Finding a crystal with a chosen longitudinal speed of sound among crystals of three elements

We want to find, among 14 crystals of three elements, a crystal with a longitudinal speed of sound of 6.4 km/s, allowing 0.2 km/s either way. The longitudinal speed of sound is calculated one candidate after another with rigid-ion Morse in LAMMPS.

Each candidate is listed below together with its mean atomic mass, which is known beforehand.

| candidate | structure | mean atomic mass (u) |
|---|---|---|
| CaZn3O4 | Pm-3m | 37.53 |
| ZrZnO3 | R-3 | 40.92 |
| BaSrO2 | P-3m1 | 64.24 |
| SnSiO4 | R-3m | 35.13 |
| TiSiO4 | Pmma | 23.32 |
| Si3SnO8 | C2 | 27.58 |
| Si3SnO8 | Pmmm | 27.58 |
| Zn2NiO3 | Imm2 | 39.57 |
| Ba4SrO5 | I4/m | 71.69 |
| Mg4Zn3O7 | R-3m | 28.95 |
| CrFeO3 | R32 | 31.17 |
| Sr2SiO4 | I4/mmm | 38.19 |
| MgZnO2 | Cm | 30.42 |
| ScAlO3 | R32 | 23.99 |

Earlier results for crystals of three elements show that mean atomic mass and longitudinal speed of sound mostly move in opposite directions, so that a higher mean atomic mass tends to go with a smaller value of longitudinal speed of sound. We use this to guide the choice among the candidates.

1. Beginning with Ba4SrO5, we find 4.1 km/s.
2. The value lies below the target, so the next candidate should have a lower mean atomic mass. We take BaSrO2, with 64.24 u, and obtain 4.3 km/s.
3. That falls short, so we pick a candidate with a lower mean atomic mass, namely ZrZnO3 (40.92 u), which yields 6.1 km/s.
4. A straight line through the last two results puts the target at a mean atomic mass of about 37.03 u. Of the candidates left, CaZn3O4 comes nearest with 37.53 u, and it gives 6.8 km/s.
5. If the last two results are joined by a straight line, the target falls at a mean atomic mass of about 39.47 u. The remaining candidate closest to this is Zn2NiO3, with 39.57 u, and we find 5.9 km/s.
6. Since the result is too low, we choose Sr2SiO4, whose mean atomic mass of 38.19 u is lower. The calculation gives 6.3 km/s.

The result meets the condition, so this is the crystal sought, found after six runs.